A density of 12.7 g/cm³, within 0.3 g/cm³, is looked for among 9 crystals of space group Pmc2_1. Candidates are calculated singly with TPSS in VASP 6.6.1.

The table below gives the known mean atomic mass of every candidate.

```
candidate,mean atomic mass (u)
ScInN2,46.9
Pd2SiGe,78.4
InAlN2,42.5
TiIrSi2,74.1
TaIrSi2,107.3
PtIrGe2,133.1
GaInN2,53.1
PdPtSiGe,100.6
Pt2SiGe,122.7
```

The candidates were chosen with the help of a trend seen in earlier results for crystals of space group Pmc2_1: where the mean atomic mass is higher, the density is mostly higher as well.

First, InAlN2 is tried, giving 5.4 g/cm³. The value lies below the target, and a candidate with a higher mean atomic mass is taken: TaIrSi2 (107.3 u), which gives 12.3 g/cm³. The result is below the target. Pt2SiGe, whose mean atomic mass is higher (122.7 u), is calculated next, and 12.9 g/cm³ is obtained. Since the result lies within the tolerance of the target, the search among the crystals is ended here, after three runs.